### Finding the biaxial strain in the (11-20) plane that gives Al2AsP (P3m1) a target maximum zone-centre phonon frequency without LO shift

Calculations with PBEsol in the unnamed code are used to find out at which biaxial strain in the (11-20) plane the maximum zone-centre phonon frequency without LO shift of Al2AsP (P3m1) equals 480 cm⁻¹, to within 1 cm⁻¹. Runs are available only at the following settings: -4.5, -3, -1.5 and 0 %.

At 0 %, the first calculation gives 456 cm⁻¹. Because the first run was made at an extreme setting and came out too low, every remaining choice lies on one side of it. The workflow therefore moves to −1.5 %, and this run returns 466 cm⁻¹. A linear estimate from the last two results places the target near −3.6 %. The next run is therefore at −3 %, the closest setting available, and it gives 474 cm⁻¹. The last two results define a straight line that reaches the target at about −4.1 %. Since the closest setting available is −4.5 %, the next run uses it and gives 480 cm⁻¹. That is close enough to the target of 480 cm⁻¹, and the search stops after four runs.